**The strain along [100] under uniaxial stress at which VNiPt (Imm2) reaches a target density of states near the Fermi level**

We want to find the strain along [100] under uniaxial stress at which the density of states near the Fermi level of VNiPt (Imm2) reaches 0.761 states/eV per atom, within 0.004 states/eV per atom. We answer this with calculations using PBEsol in VASP. The runs are limited to -2, -1, 0, +1 and +2 %.

We start at 0 %. The result is 0.787 states/eV per atom. This is above the target. We cannot yet tell which way to move. A second run at −1 % gives 0.763 states/eV per atom. That is close enough to the target of 0.761 states/eV per atom. The search stops here.